optB88-vdW calculations in SIESTA 5.4.2 are used to find the biaxial strain in the (110) plane at which Ir (fcc) has a density of states near the Fermi level of 1.08 states/eV per atom, to within 0.01 states/eV per atom. Only the settings -3, -1.5, 0, +1.5 and +3 % are open for runs.

Starting at −3 %, the result is 0.94 states/eV per atom.
The first run used a setting at one end of the available range, and its value came out too low. Only settings on one side remain, so the next run uses 0 %. It gives 0.98 states/eV per atom.
Not far enough yet. +1.5 %, further on, yields 1.03 states/eV per atom.
Drawing a straight line through the last two results gives about +3.0 %. +3 % is the nearest setting and yields 1.08 states/eV per atom.
That lies close enough to the target of 1.08 states/eV per atom, and the search stops here after four runs.